### Search over pressure for a chosen volume per atom of FeNi2Ir (Pmm2)

At which pressure does the volume per atom of FeNi2Ir (Pmm2) come to 11.1 Å³, within 0.1 Å³? The search answers this with CHGNet 0.3.0 calculations in the chgnet package. Calculations are available only at 0, 3, 6 and 12 GPa.

The starting point is 6 GPa. There the value is 11.4 Å³. A result that is too high calls for a change of setting. The change is chosen because pressure lowers the volume per atom. 12 GPa is taken next. It yields 11.1 Å³. The target of 11.1 Å³ is reached within the tolerance. The search ends after two runs.